**Finding the pressure at which ZrZn2 (cubic Laves) reaches a given minimum optical phonon frequency**

At what pressure does the minimum optical phonon frequency of ZrZn2 (cubic Laves) reach 112.64 cm⁻¹, to within 0.60 cm⁻¹? We answer this with calculations using PBEsol in VASP. Runs are available only at 0, 2.5, 5 and 7.5 GPa, and no intermediate settings may be used.

Our first run is made at 5 GPa, and it gives 107.97 cm⁻¹.

The value is below the target. Since one run alone does not show the direction, we try 2.5 GPa next and obtain 103.82 cm⁻¹.

From a linear estimate through the last two runs, the target should lie near 7.8 GPa. The closest setting on offer is 7.5 GPa, which gives 112.88 cm⁻¹.

The result lies within the tolerance, and the search for 112.64 cm⁻¹ is complete after three runs.